We search 11 films that contain indium for an electron affinity of 4.21 eV within 0.06 eV, computing one candidate at a time with TPSS in VASP. All calculations use geometries relaxed beforehand with PBEsol.

Earlier calculations give the band gap for every candidate. We collect these values in the following table.

| candidate | crystal structure | film | band gap (eV) |
|---|---|---|---|
| AlGa2In2P5(010) | Imm2 | 4.0 Å | 1.77 |
| In3As2P(010) | Imm2 | 19.2 Å | 0.68 |
| RbInTe2(101) | – | 8 Å, Rb at the surface | 1.50 |
| ScInN2(11-20) | P3m1 | 7.1 Å | 1.40 |
| TaInO4(001) | P2/c | 5.2 Å | 3.02 |
| Ga3InSbAs3(010) | Cm | 10.4 Å | 0.69 |
| InGaZnO4(11-20) | R3m | 6.6 Å | 1.77 |
| Ga3In2As4P(100) | I-4m2 | 6.1 Å | 0.23 |
| GaInO3(001) | C2/m | 11.8 Å | 0.75 |
| In2Se3(110) | Imm2 | 11.6 Å | 1.37 |
| RbIn3Au2Te6(101) | – | 8 Å, Au at the surface | 1.31 |

Past results for films that contain indium guide the search. In these crystals a larger band gap mostly means a smaller electron affinity. You start with RbInTe2(101), which gives 3.12 eV. To raise the value, you take Ga3In2As4P(100), with a smaller band gap (0.23 eV), and obtain 4.66 eV. A straight line through the last two results puts the target at a band gap of about 0.60 eV. Of the candidates left, In3As2P(010) comes nearest with 0.68 eV, and it gives 4.22 eV. That matches the target of 4.21 eV, and the search ends after three runs.